Search over share of B replaced by Al for a target transverse speed of sound in BP (zinc blende)

At which share of B replaced by Al does the transverse speed of sound of BP (zinc blende) reach 7.5 km/s, within 0.2 km/s? Calculations with PBEsol in VASP answer this. At settings other than 0, 25, 50, 75 and 100 %, no runs can be done.

At 50 %, the first run gives 5.3 km/s. One point cannot show which way raises the value, so a second run is made at 75 %: 4.8 km/s. Moving away from the target calls for a reversal: 25 % yields 6.1 km/s. Still short of the target, so the search continues to 0 %: 7.4 km/s. This falls within the tolerance, so the search for 7.5 km/s ends with four runs.